**Which of the crystals of four elements has the wanted Debye temperature**

To find which of 14 crystals of four elements comes within 20.0 K of a Debye temperature of 341.2 K, I ran SevenNet-l3i5 in SevenNet for one candidate at a time.

Each candidate's mean atomic mass is known beforehand and listed here.

```
candidate	mean atomic mass (u)
TiTaV2C4 (P2/c)	47.3
MnZnSO (P3m1)	42.1
Sr2CaTa3O9 (P4/mmm)	60.1
In6SbAs3P2 (Pm)	91.4
Y2ZrHfO7 (Imma)	50.9
Zn3HgTe3S (Pmm2)	101.4
ScAlGa2N4 (Cm)	33.4
SnPbSO2 (P4/mmm)	78.0
Sr2ZrHfO6 (Pmm2)	54.1
Ca2ZnCdS4 (P4/mmm)	48.3
NbSi2Ge4Pb (Pm)	80.8
Ba3ZrSn2O9 (P4/mmm)	59.0
Zr2Hf3NO4 (R3m)	79.6
LaTaN2F2 (Cmc2_1)	64.3
```

The choice of candidates rests on earlier results for crystals of four elements: those with a higher mean atomic mass mostly have a lower Debye temperature.

Ba3ZrSn2O9 comes first. The calculation gives 495.6 K.

That is too high, so the next candidate has a higher mean atomic mass: SnPbSO2, at 78.0 u. It gives 330.4 K.

This crystal is the one being sought, so the search ends after two runs.